Finding the share of Al replaced by Sc that gives AlGaO3 (Cm) the wanted density

Question: at which share of Al replaced by Sc does AlGaO3 (Cm) reach a density of 4.757 g/cm³, to within 0.008 g/cm³? The answer comes from PBEsol calculations run in the unnamed plane-wave code. The available runs cover 0, 25, 50, 75 and 100 %, and nothing in between or beyond.

The first run, at 0 %, gives 4.811 g/cm³. An extreme setting was tried first. The value there is too high. Only one direction is left open. Setting 50 % is run next. It yields 4.733 g/cm³.

From the last two runs, a linear estimate gives roughly 35 %. The next run is at 25 %, the nearest available, and gives 4.753 g/cm³. It is within the tolerance, so the search is done after three runs.